Calculations with G0W0@PBE in VASP 6.6.1 are used to find the shear strain between [11-20] and [0001] at which the minimum direct gap of ZnO (wurtzite) equals 2.103 eV to within 0.010 eV. Structures used here come from an earlier relaxation with LDA. Only 0, +1.5, +3 and +4.5 % are available as settings for the runs.

A first run at 0 % gives a value of 2.139 eV.

Setting +1.5 % was chosen next. The first run, at the end of the available range, had given a value above the target, which leaves only settings on one side. The run with +1.5 % gives 2.073 eV. Outcome: no setting found. The results for the neighbouring settings 0 % and +1.5 % enclose the target, 2.103 eV, but each lies outside the tolerance. Of the two, +1.5 % comes closest with 2.073 eV, and interpolating linearly gives the target at roughly +0.8 %.